# Band gap as a selection criterion for crystals of space group I-42d

The aim is to identify which of 12 crystals of space group I-42d has a band gap of 3.88 eV, within 0.10 eV. The band gap is calculated for one candidate at a time, using r2SCAN in VASP.

The mean nearest-neighbour distance of each candidate is known from earlier calculations and is listed below.

| candidate | mean nearest-neighbour distance (Å) |
|---|---|
| ZnCN2 | 1.41 |
| BeSiAs2 | 2.29 |
| GaInAs2 | 2.51 |
| ScAgS2 | 2.48 |
| Al2TeC | 2.17 |
| Ga2GeSe | 2.46 |
| ZnGeAs2 | 2.45 |
| CdGeP2 | 2.39 |
| CdSiSb2 | 2.65 |
| B2CS | 1.73 |
| BeGeN2 | 1.80 |
| MgSnN2 | 2.08 |

The selection of candidates is guided by earlier results for crystals of space group I-42d, in which a larger mean nearest-neighbour distance mostly goes with a smaller band gap. The search begins with MgSnN2. Its band gap is calculated to be 1.51 eV. As the result is too low, a candidate with a smaller mean nearest-neighbour distance is taken next. For ZnCN2 (1.41 Å), the calculation gives 3.88 eV. This crystal is therefore the one sought, and the search ends after two runs.